Calculations with HSE06, run in the unnamed code, are made one candidate at a time to find which of 10 crystals of two elements reaches a band gap of 4.8 eV, within 0.3 eV. Before these calculations, all structures were relaxed with r2SCAN. For every candidate, the mean atomic mass is known in advance and given below.

| candidate | mean atomic mass (u) |
|---|---|
| ZnTe (NiAs type) | 96.5 |
| TiO2 (Fd-3m) | 26.6 |
| BaIn2 (Imma) | 122.3 |
| Sc6O (P-31m) | 40.8 |
| ZnTe (zinc blende) | 96.5 |
| MgO (rock salt) | 20.2 |
| In3Ru (P4_2/mnm) | 111.4 |
| Ta8Co (I4/mmm) | 167.4 |
| Y2O3 (R3m) | 45.2 |
| MgO2 (Pa-3) | 18.8 |

Earlier results indicate that, for crystals of two elements, the band gap is mostly smaller where the mean atomic mass is higher. The choice of candidates follows this pattern.

Calculating Sc6O first gives a band gap of 0.0 eV. This is too low, so a crystal with a lower mean atomic mass is tried next: MgO, whose mean atomic mass is 20.2 u. It gives 6.5 eV. A linear estimate based on the last two results points to a mean atomic mass of about 25.6 u, and TiO2, the nearest remaining candidate at 26.6 u, yields 4.9 eV. The result is close enough to 4.8 eV, so this crystal is the one the search was looking for.